## Screening of single layers for a target value of effective electron mass

A crystal with an effective electron mass of 0.152 mₑ, within a tolerance of 0.008 mₑ, is sought among 10 single layers. Calculations are performed one crystal at a time, with r2SCAN+D4 in VASP 6.6.1. All structures were relaxed beforehand with PBE+D3(BJ), and these geometries were kept for the present calculations.

Values of minimum direct gap from earlier calculations are given for all candidates in the following table.

| candidate | minimum direct gap (eV) |
|---|---|
| In6TeSe4S | 1.956 |
| GaSe | 2.625 |
| InSbSe3 | 1.504 |
| Bi3SbTe6 | 1.339 |
| InSe | 2.166 |
| Sb4Te3Se3 | 1.025 |
| Ga2In4Se5S | 2.139 |
| GaIn3Se4 | 2.126 |
| LiIO4 | 3.471 |
| MgAl2S4 | 2.965 |

Among single layers, a larger minimum direct gap has mostly been found together with a larger effective electron mass in earlier results, and the search is guided accordingly. The search begins with GaSe, giving 0.172 mₑ. To bring the value down, the search moved to a smaller minimum direct gap: InSe, with 2.166 eV, gave 0.203 mₑ. The result for InSe moved away from the target, contrary to the rule of thumb, so the minimum direct gap is evidently not the only factor. The search continues. As the last result is too high, In6TeSe4S, with a smaller minimum direct gap (1.956 eV), was calculated next and gave 0.211 mₑ. The value obtained for In6TeSe4S runs counter to the rule of thumb, indicating that the minimum direct gap is not all that matters. The search is therefore continued. Since the value was above the target, InSbSe3 was tried next, with a smaller minimum direct gap of 1.504 eV. The result was 0.153 mₑ. This is within the tolerance of the target, so this crystal is the one sought, and the search was ended after four runs.